# Tuning the density of CsF (rock salt) by share of Cs replaced by Rb

To pin down the share of Cs replaced by Rb at which CsF (rock salt) had a density of 4.577 g/cm³, within 0.040 g/cm³, a series of PET-OMAD-S runs was made in UPET. Only a fixed set of settings was available for the simulations: 0, 25, 50, 75 and 100 %.

The search began at 100 %, which gave 3.925 g/cm³. The first run had used the setting at one end of the range, and its value came out too low. That left only settings on one side, so the next run used 50 %, which gave 4.368 g/cm³.

Fitting a straight line to the last two runs gave an estimate of about 26 %. The closest available setting was 25 %, and it yielded 4.582 g/cm³. With that, the target of 4.577 g/cm³ was met, and the search stopped.